### A target lattice parameter c among crystals of the WC type

Which of the 8 crystals of the WC type has a lattice parameter c of 5.0025 Å, within 0.0600 Å, is found by calculating candidates in turn with PW91 in VASP. Known in advance for every candidate: the mean atomic mass.

```
candidate  mean atomic mass (u)
RuMo                       98.5
CoPd                       82.7
IrMo                      144.1
PtMo                      145.5
AgMo                      101.9
WP                        107.4
NbN                        53.5
InN                        64.4
```

For crystals of the WC type, earlier results indicate that the lattice parameter c is mostly larger where the mean atomic mass is higher. The choice of candidates follows this trend.

First candidate: RuMo, with 4.4540 Å. Too low, so a higher mean atomic mass is chosen: AgMo, at 101.9 u. Result: 4.9967 Å. The tolerance is met, and the search ends with this crystal.